At which biaxial strain in the (0001) plane does the mean nearest-neighbour distance of Ge7Sn (P3m1) come to 2.5188 Å, within 0.0005 Å? We answer this with SevenNet-0 calculations in SevenNet. Calculations are available only at -1.5, 0, +1.5 and +3 %.

Starting at +3 %, we obtain 2.5240 Å.

It is known that stretching a crystal usually moves its atoms apart. As the result was too high, the search moved to 0 % and obtained 2.5166 Å.

Drawing a straight line through the last two results gives about +0.9 % for the target. At +1.5 %, the nearest setting available, the result is 2.5189 Å.

This value falls within the tolerance, and no further runs are needed.